Calculations with EAM in LAMMPS are used to find out at which biaxial strain in the (111) plane the density of MgAu (CsCl type) equals 9.72 g/cm³, within 0.04 g/cm³. Only the following settings are available for runs: -3, -1.5, 0, +1.5 and +3 %.

We begin at +3 % and obtain 9.21 g/cm³. Here stretching a crystal usually lowers its density. With the value so far too low, that places the next run at +1.5 %, and the result there is 9.42 g/cm³. A straight line through the last two runs reaches the target at about -0.6 %. The nearest available setting is 0 %, which gives 9.63 g/cm³. The last step went the right way but not far enough, so we go further, to -3 %. This gives 10.02 g/cm³. Since the target falls between the values at -3 % and 0 %, the next run is at -1.5 %, in between. The result is 9.83 g/cm³. We are left with two neighbouring settings, -1.5 % and 0 %, whose results bracket the target of 9.72 g/cm³ without either falling within the tolerance. The closer result belongs to 0 %: 9.63 g/cm³. A straight line through both results meets the target at about -0.7 %.

The following table gathers each run mentioned above, arranged in the order in which it was made.

\begin{tabular}{lr}
\hline
strain (\%) & density (g/cm³) \\
\hline
3 & 9.21 \\
1.5 & 9.42 \\
0 & 9.63 \\
-3 & 10.02 \\
-1.5 & 9.83 \\
\hline
\end{tabular}